The task is to pick, from 16 crystals that contain nickel, a crystal with a density of 10.1 g/cm³ within 0.3 g/cm³. We calculate the density with PBEsol in VASP, one candidate at a time.

Below we list the mean atomic mass of all candidates, which is already known.

| candidate | structure | mean atomic mass (u) |
|---|---|---|
| Co6NiPt | P-6m2 | 75.9 |
| Ni2AuBi | Heusler | 130.8 |
| FeNi4Pt | P3m1 | 80.9 |
| CoNiGe | P6_3/mmc | 63.4 |
| Ni2PdPt | Pmmm | 104.7 |
| CoNiSiS4 | Cm | 39.1 |
| NiCuSe2S2 | P2/m | 57.4 |
| Y5Ni2Bi | I4/mcm | 96.4 |
| In3Ni2Au | Cmmm | 109.8 |
| FeNiPdPt | P2/m | 104.0 |
| Ti2AlNiCu12 | Fmm2 | 59.0 |
| Ni2Pd | P-3m1 | 74.6 |
| ZrNi4Pd | F-43m | 72.1 |
| CoNi2W2Si4 | P3m1 | 72.9 |
| Al4Ni2Ru2Mo | P3m1 | 58.2 |
| TaNiSi2 | P4/mmm | 74.0 |

The choice is guided by a trend seen in earlier results for crystals that contain nickel: a higher mean atomic mass mostly comes with a higher density.

1. The search opens with FeNi4Pt, whose density is 11.6 g/cm³.
2. This is too high, so we turn to a crystal with a lower mean atomic mass: ZrNi4Pd, with 72.1 u. It gives 9.6 g/cm³.
3. Being below the target, this points to a higher mean atomic mass, so we try Ni2Pd at 74.6 u. It yields 10.3 g/cm³.

This is the crystal that was sought, so the search ends here.